Search for a specified electron affinity in films that contain gallium

The aim is to find, among 10 films that contain gallium, one whose electron affinity equals 4.60 eV within 0.03 eV. Candidates are calculated one at a time with r2SCAN, using the unnamed code. All structures used here were relaxed beforehand with PBE. The following table lists the band gap of the candidates, taken from earlier calculations.

| candidate | crystal structure | film | band gap (eV) |
|---|---|---|---|
| Al2Ga3SbAs4(010) | Imm2 | 8.3 Å | 1.10 |
| AlGaInBSb4(010) | Cm | 8.5 Å | 0.97 |
| GaInBAs3(11-20) | P3m1 | 5.9 Å | 0.37 |
| LiGaTe2(11-20) | R3m | 11.0 Å | 0.98 |
| AlGaPN(11-20) | R3m | 7.0 Å | 0.92 |
| GaIn3N4(010) | Cm | 5.2 Å | 0.66 |
| Ga3InP4(11-20) | P3m1 | 7.9 Å | 1.99 |
| GaInN2(11-20) | R3m | 10.2 Å | 0.86 |
| Ga2InAs3(010) | Imm2 | 12.5 Å | 1.00 |
| Ga6Sb3AsP2(10-10) | P31m | 18.7 Å | 0.40 |

Among films that contain gallium, a larger band gap mostly goes with a smaller electron affinity, according to earlier results. The search uses this trend.

For GaInBAs3(11-20), the first candidate, the electron affinity comes out as 4.65 eV. The value is too high. We therefore turn to GaIn3N4(010), whose band gap is larger at 0.66 eV, and obtain 4.75 eV. Against the rule of thumb, GaIn3N4(010) leads away from the target, indicating that the band gap alone does not decide the result. We continue the search. Since the result exceeds the target, the next candidate has a larger band gap. This is GaInN2(11-20) (0.86 eV), which gives 4.61 eV. The search is thus complete after three runs, with this crystal as the result.